Which of 11 crystals that contain manganese has a band gap of 1.180 eV, within 0.100 eV? To find out, I calculated the band gap for one candidate at a time. I used HSE03 in VASP. The structures used here come from an earlier relaxation with PBE.

Each candidate has a known mean atomic mass. These values are given below.

| candidate | structure | mean atomic mass (u) |
|---|---|---|
| MnCdTe2 | P3m1 | 105.6 |
| VMn2PO7 | Cm | 27.6 |
| CaMnTe2 | C2/m | 87.6 |
| MnSO4 | Cmcm | 25.2 |
| MnF2 | P4_2/mnm | 31.0 |
| MnHgTe2 | P-4m2 | 127.7 |
| MnZnSO | P3m1 | 42.1 |
| Mn2P2O7 | C2/m | 25.8 |
| MnSe | I-4m2 | 67.0 |
| V2Mn2O7 | C2/m | 29.4 |
| MnHgS2 | P3m1 | 79.9 |

The choice of candidate follows earlier results. For crystals that contain manganese, the band gap mostly falls as the mean atomic mass rises.

First, Mn2P2O7 is calculated. The result is 4.199 eV.

The value lies above the target. A crystal with a higher mean atomic mass is therefore next. This is MnCdTe2, at 105.6 u. The result is 1.390 eV.

The last result is above the target. So I looked for a higher mean atomic mass. MnHgTe2 has a mean atomic mass of 127.7 u and gives 1.210 eV.

The result lies within the tolerance. This crystal is the answer, found after three runs.